Among 13 crystals that contain tantalum, we seek one with a band gap of 2.345 eV (within 0.200 eV). Candidates are calculated singly, with r2SCAN in VASP, until one meets this.

The table below lists the mean nearest-neighbour distance of each candidate, taken from earlier calculations.

| candidate | structure | mean nearest-neighbour distance (Å) |
|---|---|---|
| Ta5Ge3PbC3 | P3m1 | 2.2771 |
| Lu3Y3Ta2O14 | C2 | 2.0846 |
| KNa2TaNb2O9 | Pm | 2.0436 |
| Ta3NbMo4 | P4/mmm | 2.7872 |
| LaTaPb2O6 | Fm-3m | 2.2300 |
| Ti3TaO8 | Pmmm | 1.9799 |
| TaNbAl10 | R-3 | 2.7341 |
| TaVBi2O8 | P2/c | 1.8801 |
| K2TaNbO6 | P4mm | 2.1130 |
| TaRuCN | P6_3mc | 2.0229 |
| TaBi2PO8 | P2/c | 1.8033 |
| TiTaVSi6 | P2 | 2.5146 |
| Ba3SrTa2O9 | P-3m1 | 2.1855 |

For crystals that contain tantalum, previous results indicate that the band gap is mostly smaller where the mean nearest-neighbour distance is larger. The search makes use of this when choosing the next crystal.

For the first candidate, TiTaVSi6, the band gap comes out at 0.000 eV.

Since the value falls short of the target, the next candidate should have a smaller mean nearest-neighbour distance. This is K2TaNbO6, at 2.1130 Å, which yields 1.998 eV.

From the last two results, a straight line suggests a mean nearest-neighbour distance of about 2.0433 Å. The remaining candidate closest to this is KNa2TaNb2O9 (2.0436 Å), giving 2.429 eV.

Since this agrees with 2.345 eV, the crystal sought has been found, after three runs.